This search identifies, among 9 crystals of space group F-43m that contain platinum, a crystal whose elastic constant C44 equals 45.5 GPa within 1.0 GPa, calculating one candidate at a time (EAM, LAMMPS 22 Jul 2025).

From earlier calculations, the candidates have the following mean nearest-neighbour distances:

| candidate | mean nearest-neighbour distance (Å) |
|---|---|
| TiCu4Pt | 2.52 |
| AlNiCuPt | 2.54 |
| FeNi2Pt | 2.47 |
| TiCoPtMo | 2.69 |
| TiAlPt4 | 2.73 |
| TaAlCuPt | 2.72 |
| TiPt4Mo | 2.72 |
| FePd2Pt | 2.62 |
| AlCuAgPt | 2.68 |

Among crystals of space group F-43m that contain platinum, a larger mean nearest-neighbour distance has mostly gone with a lower elastic constant C44 in earlier results, and this guides the search.

1. First, FePd2Pt is calculated: 64.8 GPa.
2. This is too high, so a crystal with a larger mean nearest-neighbour distance follows: TiCoPtMo (2.69 Å), giving 76.5 GPa.
3. The result of TiCoPtMo moved away from the target, against the rule of thumb, so the mean nearest-neighbour distance is not all that counts. The search continues. Since the value lies above the target, we turn to TiAlPt4, whose mean nearest-neighbour distance is larger at 2.73 Å. It gives 40.3 GPa.
4. The result falls short of the target. Next is TaAlCuPt, with a smaller mean nearest-neighbour distance of 2.72 Å, which yields 46.2 GPa.

This crystal fulfils the requirement, and the search is complete after four runs.